### Search over biaxial strain in the (0001) plane for the strain normal to the plane of Al5As4P (R3m)

This search looks for the biaxial strain in the (0001) plane that gives Al5As4P (R3m) a strain normal to the plane of -0.28 %, with a tolerance of 0.05 %. All runs use revTPSS in VASP. Runs are available only at -1, -0.5, +0.5 and +1 %.

At +1 %, the first result is -0.52 %.

So far the value was too low. The next setting, +0.5 %, lies on the side indicated by the fact that a crystal that is stretched in a plane usually gets thinner across it. Its result was -0.26 %. The value is close enough to the target, so no further run is needed. The search took two runs.